## Which of the crystals of space group P3m1 has the wanted minimum direct gap?

Which of 11 crystals of space group P3m1 has a minimum direct gap of 1.313 eV, within 0.090 eV? To answer this, we calculate the minimum direct gap with LDA in Quantum ESPRESSO, one candidate at a time. These calculations start from structures that had been relaxed with PBE, not with the method used for the values themselves. We start from the mean atomic mass, which is known for all candidates. It is listed here:

```
candidate  mean atomic mass (u)
GaSbN2                       55
Ba2SO                        81
Zn2SeS                       60
ZnS                          49
CdPbSe2                     119
ScAl3N4                      23
Al4GaBN6                     23
AlIn2P3                      58
ScAlN2                       25
Mg2ZnS3                      35
MgZnCdS3                     50
```

Since earlier results for crystals of space group P3m1 show that a higher mean atomic mass mostly goes with a smaller minimum direct gap, we can use the mean atomic mass to guide the choice.

The first candidate is ScAl3N4, with a minimum direct gap of 2.918 eV.

This is too high, so a crystal with a higher mean atomic mass comes next: Zn2SeS, with 60 u. It gives 1.154 eV.

Joining the last two results with a straight line points to a mean atomic mass near 57 u. The closest remaining candidate is AlIn2P3, at 58 u, which yields 0.840 eV.

Here the result for AlIn2P3 went the wrong way, against what the rule of thumb suggests. The mean atomic mass is therefore not all that counts. We continue with the search. As the value falls short of the target, a crystal with a lower mean atomic mass is chosen next. This is MgZnCdS3, at 50 u, and the result is 1.376 eV.

With this result the search ends: this crystal is the one that was looked for.